At which pressure does K3Sb (Fm-3m) have a volume per atom of 29.125 Å³, within 0.300 Å³? To be answered by LDA calculations in the unnamed code. Runs are available only at 0, 1, 2, 3 and 4 GPa.

At 0 GPa: 34.334 Å³. The result is too high, and pressure lowers the volume per atom. That points to 1 GPa, which was run next and gives 32.581 Å³. From a linear fit to the last two runs, target near 3.0 GPa. Closest setting 3 GPa gives 30.098 Å³. A line through the last two results gives about 3.8 GPa. Nearest setting is 4 GPa, result 29.144 Å³. That meets the tolerance. No further runs needed.